Calculations with WC in SIESTA are used to find, among 10 films with (111) faces, a crystal whose electron affinity equals 3.8 eV to within 0.2 eV. Only one candidate is calculated at a time.

The candidates are listed below together with their band gap, taken from earlier calculations.

| candidate | crystal structure | film | band gap (eV) |
|---|---|---|---|
| RbKS(111) | – | 9 Å, K at the surface | 2.2 |
| Si3Cl(111) | – | 10 Å, H-capped, Cl at the surface | 0.9 |
| Rb2S(111) | – | 9 Å, Rb at the surface | 2.2 |
| RbNaS(111) | – | 9 Å, Na at the surface | 1.7 |
| Si3F(111) | – | 10 Å, H-capped, F at the surface | 0.8 |
| Si3H(111) | – | 10 Å, H-capped, H at the surface | 1.1 |
| Ag2O(111) | Pn-3m | 5.4 Å | 0.7 |
| Si3Br(111) | – | 10 Å, H-capped, Br at the surface | 0.8 |
| Si(111) | diamond | 15.7 Å, H-capped | 0.8 |
| SrF2(111) | fluorite | 10.2 Å | 6.9 |

The choice of the next candidate was guided by earlier results for films with (111) faces, according to which the electron affinity mostly falls as the band gap rises.

A first calculation is performed for RbKS(111) and yields an electron affinity of 0.7 eV. With the result below the target, Ag2O(111) is selected next for its smaller band gap of 0.7 eV. This yields 4.7 eV. From a linear estimate, a band gap of about 1.0 eV is expected to give the target. The calculation is therefore performed for Si3Cl(111) (0.9 eV), the closest remaining candidate, giving 4.7 eV. Since the value is too high, the search moves to a larger band gap. For RbNaS(111), with 1.7 eV, 2.0 eV is obtained. The straight line through the latest two results reaches the target near a band gap of 1.2 eV. Si3H(111), whose band gap of 1.1 eV is the closest of the remaining candidates, is calculated next and gives 3.8 eV. This crystal is thus the one sought, and no further candidates were calculated. In total, five runs were made.